Calculations with LDA in Quantum ESPRESSO 7.5 are carried out on 11 crystals of three elements, one at a time, to find one with a maximum zone-centre phonon frequency without LO shift of 264 cm⁻¹, within 20 cm⁻¹.

Earlier calculations provide the volume per atom for every candidate, as summarised in the following table.

```
candidate     structure  volume per atom (Å³)
ZrHfN2            P-6m2                 11.35
CdPbS2            P-4m2                 28.47
GaAlN2            P-6m2                 10.17
TiPdGe     half-Heusler                 16.53
CuScO2         P6_3/mmc                 12.14
ZnHgS2              R3m                 21.43
Mg2TeS             P3m1                 26.64
HgZnTe2             R3m                 30.25
In2CdTe4            I-4                 32.97
Ba2PCl             R-3m                 32.70
Al5GaN6            P31m                 10.40
```

Earlier results for crystals of three elements show that those with a larger volume per atom mostly have a lower maximum zone-centre phonon frequency without LO shift. This relation is used to guide the choice of candidates. Starting with ZnHgS2, the result obtained is 338 cm⁻¹. As the result is too high, a candidate with a larger volume per atom is taken next. For Mg2TeS (26.64 Å³), the calculation gives 352 cm⁻¹. For Mg2TeS, the value departs from the target rather than approaching it. This indicates that other factors besides the volume per atom play a role. The search goes on. Being above the target, this result points to a crystal with a larger volume per atom. HgZnTe2, whose volume per atom is 30.25 Å³, gives 183 cm⁻¹. The straight line through the two latest results reaches the target at a volume per atom near 28.52 Å³. CdPbS2, whose volume per atom of 28.47 Å³ is the closest among those left, gives 268 cm⁻¹. This crystal meets the criterion, and no further candidates need to be examined.